### Screening indium-doped crystals for a chosen change in volume per atom

The question is which of 9 indium-doped crystals has a change in volume per atom of 1.43 % within 0.10 %. To answer it, we calculate the change in volume per atom with PBEsol in VASP 6.6.1, taking the candidates one by one. The following table summarises the distance to the site's neighbours for all candidates, as obtained in earlier calculations.

| candidate | crystal structure | defect | mean distance to neighbours (Å) |
|---|---|---|---|
| GeSnO4 | Cmmm | In-doped, cell of 24 atoms | 2.114 |
| Cs2SnI6 | Fm-3m | In-doped, cell of 36 atoms | 2.909 |
| Si5Sn | I-4m2 | In-doped, cell of 30 atoms | 2.543 |
| BaSrTiSnO6 | I-4 | In-doped, cell of 40 atoms | 2.111 |
| Al9Co7 | Pm-3m | In-doped, cell of 32 atoms | 2.718 |
| AlAgO2 | P6_3/mmc | In-doped, cell of 32 atoms | 2.103 |
| SiGeO4 | I4_1md | In-doped, cell of 36 atoms | 2.049 |
| Ba3SrSi8 | C2/m | In-doped, cell of 36 atoms | 2.566 |
| Al5Ag | C2/m | In-doped, cell of 36 atoms | 2.920 |

Earlier results for indium-doped crystals show that those with a larger distance to the site's neighbours mostly have a smaller change in volume per atom, and this guides our choice among the candidates. Beginning with In-doped BaSrTiSnO6, we find a change in volume per atom of 2.58 %. Since the result is too high, In-doped Si5Sn comes next. Its distance to the site's neighbours of 2.543 Å is larger. The calculation gives -0.10 %. To raise the result, a candidate with a smaller distance to the site's neighbours is selected: In-doped GeSnO4 (2.114 Å), giving 1.49 %. This crystal thus meets the target of 1.43 % within the tolerance, and the search is complete after three runs.